The question was at which biaxial strain in the (001) plane the density of Cr4Al3 (I4/mmm) reaches 5.344 g/cm³, within 0.008 g/cm³. We answered it with MACE-MPA-0 calculations in MACE 0.3.16. The possible settings were -1.6, -0.8, 0, +0.8 and +1.6 %, and runs were restricted to these.

Starting at +0.8 %, we obtained 5.226 g/cm³. Because stretching a crystal usually lowers its density and the last result was too low, the next setting followed directly: -0.8 %. Its run gave 5.306 g/cm³.

A straight line through the last two runs reached the target at about -1.56 %. The nearest available setting was -1.6 %, which gave 5.347 g/cm³. That result met the target of 5.344 g/cm³, and no further runs were made.